### Finding the biaxial strain in the (001) plane at which Sr2ZnTeO6 (C2/m) has the desired volume per atom

At what biaxial strain in the (001) plane does the volume per atom of Sr2ZnTeO6 (C2/m) reach 12.63 Å³, within 0.02 Å³? This is determined by calculations with PBEsol in VASP. Runs may be made at -0.75, 0, +0.75 and +1.5 %. No other settings are possible.

The first run, at 0 %, gives 12.57 Å³. The value obtained is too low. Physically, stretching a crystal usually gives it more volume. The search accordingly proceeds to +0.75 %, with a result of 12.68 Å³. Since 0 % and +0.75 % are neighbours among the available settings and bracket the target of 12.63 Å³ without either meeting the tolerance, no suitable setting exists. The better of the pair is +0.75 %, which gives 12.68 Å³. A linear fit between the two results puts the crossing at about +0.41 %.